Question: which of 10 crystals of space group Cm that contain oxygen has a band gap of 1.0 eV, within 0.1 eV? The band gap is calculated with PBE+U in SIESTA, one candidate at a time. Structures: relaxed with PBEsol prior to the calculations reported here. Candidates and their known mean atomic mass:

| candidate | mean atomic mass (u) |
|---|---|
| HfTi3O8 | 37.51 |
| TaVCdO6 | 48.92 |
| Ba3TiAl2O8 | 45.84 |
| Ba3Al2SnO8 | 50.90 |
| Ta2FeBiO8 | 62.89 |
| Ba3HfAl2O8 | 55.17 |
| TiMn2MoO7 | 33.24 |
| Ba3ZrAl2O8 | 48.94 |
| Mn2MoSiO7 | 31.45 |
| Mn2MoGeO7 | 35.50 |

Trend for crystals of space group Cm that contain oxygen from earlier results: higher mean atomic mass, mostly larger band gap. The search follows this trend.

First, Mn2MoGeO7 is calculated, giving 1.2 eV. The result is too high. TiMn2MoO7, with a lower mean atomic mass of 33.24 u, follows and gives 0.9 eV. This meets the target within the tolerance, and the search among the crystals ends here.